GeSb2Te4 (I-4m2): adjusting the pressure to reach a given lattice parameter a

We want to know the pressure for which the lattice parameter a of GeSb2Te4 (I-4m2) comes to 5.968 Å within 0.003 Å. Calculations with LDA, carried out in VASP 6.6.1, will tell us. The calculations in this exercise can only be run at the following settings: 0, 0.5, 1, 1.5 and 2 GPa.

A first run at 0 GPa gives a value of 5.984 Å. Our current result is too high, and we know that pressure usually shortens the lattice parameters. This tells us which side of the range to search, and the next run, with 0.5 GPa, gives 5.967 Å. This meets the target of 5.968 Å within the tolerance, and the search is complete.